**W (bcc) and its surface energy: a scan of thickness of a film with (111) faces**

At which thickness of a film with (111) faces does the surface energy of W (bcc) come to 4.745 J/m², within 0.060 J/m²? Calculations with SevenNet-l3i5, run in SevenNet, are used to find out. The settings open to calculation are limited to 4.6, 5.5, 6.4 and 7.4 Å.

The initial calculation, at 4.6 Å, returns 6.071 J/m². With the first result too high at an end of the range, only one side of the settings was left to try. Setting 6.4 Å came next and yielded 4.944 J/m². The last step went the right way but not far enough, so the next run is at 7.4 Å. It gives 4.784 J/m². That is close enough to the target of 4.745 J/m², and the search stops after three runs.